Calculations (r2SCAN+D3(BJ), the unnamed code) are used to find at which pressure the maximum zone-centre phonon frequency without LO shift of GaIn3Se3S (P3m1) equals 284.7 cm⁻¹, to within 1.0 cm⁻¹. Runs are possible only at the following settings: 0, 1, 2 and 4 GPa.

Starting at 0 GPa, a value of 279.3 cm⁻¹ is found. 1 GPa was chosen next, because the first run, made at one end of the range, had given a value that was too low and left settings on only one side. It gave 284.8 cm⁻¹.

The value is within the tolerance, and the search was stopped here, after two runs. Interpolation between the runs puts the exact value of 284.7 cm⁻¹ at about 0.98 GPa.